### Adjustment of share of Si replaced by Al to reach a target lattice parameter c in Si2GeC (P-4m2)

To establish the share of Si replaced by Al that gives Si2GeC (P-4m2) a lattice parameter c of 10.1757 Å, within 0.0200 Å, a series of PET-OMAD-S calculations is run in UPET. Calculations are available only at 0, 6.25, 12.5 and 25 %.

Starting at 12.5 %, the calculation gives 10.2951 Å. The value is higher than the target. To establish which way to proceed, a second calculation is performed at 25 %, which yields 10.6555 Å.

A straight line through the last two runs reaches the target at about 8.4 %. The nearest available setting lies at 6.25 %, where the result is 10.2131 Å. Since the previous step went the right way but fell short, the next setting lies further on, at 0 %. It gives 10.1327 Å. Between the neighbouring settings 0 % and 6.25 % the result passes through 10.1757 Å, but neither setting gives a value within the tolerance. The closest result, 10.2131 Å, belongs to 6.25 %. A linear estimate places the target at about 3.3 %.

The following table gives all runs in the order in which they were made.

<table>
<tr><th>share replaced (%)</th><th>c (Å)</th></tr>
<tr><td>12.5</td><td>10.2951</td></tr>
<tr><td>25</td><td>10.6555</td></tr>
<tr><td>6.25</td><td>10.2131</td></tr>
<tr><td>0</td><td>10.1327</td></tr>
</table>